The question is at which pressure the minimum direct gap of Li2Te (antifluorite) reaches 3.26 eV, within 0.03 eV. I answered it with WC calculations in SIESTA. We can run the calculations at 0, 1.5, 3 and 4.5 GPa and at no other setting.

The first run, at 0 GPa, gives 3.06 eV.

The first result, taken at the outermost setting, was under the target. The search can only move one way from there, so 1.5 GPa followed, giving 3.27 eV.

This is close enough to 3.26 eV, and the search ends after two runs.